# Strain along [001] under uniaxial stress as a means of fixing the uniaxial stress of Al4As3PO16 (I-4)

Aim: to find the strain along [001] under uniaxial stress at which the uniaxial stress of Al4As3PO16 (I-4) reaches -1.1 GPa, within 0.1 GPa. Method: PBE calculations in VASP. The protocol allows calculations at -3, -1.5, +1.5 and +3 % and at no intermediate or further settings.

An initial run at +3 % returns 1.3 GPa. The current result is too high. It is known that more stretching needs more tensile stress, so the search moves to -1.5 %, where the value is -0.6 GPa. The last two runs, joined by a straight line, place the target at about -2.7 %. At -3 %, the nearest setting available, the result is -1.1 GPa. This meets the target of -1.1 GPa within the tolerance, and the search stops here.